## Finding the biaxial strain in the (0001) plane at which RuMo (WC type) reaches a target volume per atom

The biaxial strain in the (0001) plane is sought at which the volume per atom of RuMo (WC type) reaches 14.39 Å³, within 0.04 Å³. This is answered by calculations with MACE-MPA-0 in MACE 0.3.16. Available settings: -3.6, -2.4, -1.2 and 0 %. No other settings can be run.

At 0 %, a first value of 14.89 Å³ is obtained. −1.2 % is chosen next. The reason is that the current value is too high and stretching a crystal usually gives it more volume. The run at −1.2 % gives 14.70 Å³. A straight line through the last two results points to about −3.2 %. The closest available setting, −3.6 %, gives 14.33 Å³. The target is bracketed by −3.6 % and −1.2 %. A setting in between, −2.4 %, is taken. It gives 14.51 Å³. The target of 14.39 Å³ is bracketed by −3.6 % and −2.4 %. These settings are neighbours, so nothing lies between them. Neither result is within the tolerance. −3.6 % gives the closest value, 14.33 Å³. The estimate from a straight line between the two is about −3.2 %.